Calculations with PBEsol, done in the unnamed plane-wave code, are used to find the strain along [0001] under uniaxial stress at which the minimum direct gap of InAlN2 (P3m1) comes to 0.642 eV, within a tolerance of 0.020 eV. For reference, the available settings are -3, -1.5, 0, +1.5 and +3 %, and no others.

Starting at +1.5 %, the calculation gives 0.538 eV. The first value falls short of the target. A second run at 0 % shows the direction of change and gives 0.649 eV. The value is now close enough to 0.642 eV, and the search ends after two runs.